I wanted to find the pressure at which the minimum direct gap of NaBr (rock salt) reaches 4.5 eV, within 0.1 eV, using PBEsol calculations in VASP. My runs are restricted to a fixed set of settings, namely 0, 2, 4 and 6 GPa.

The first run, at 0 GPa, gave 4.1 eV. I started at the end of the available range and got a value that was too low. That leaves only the settings on one side, and I continued with 4 GPa, which gave 4.5 eV. The result lies within the tolerance of the target, so no further runs are needed.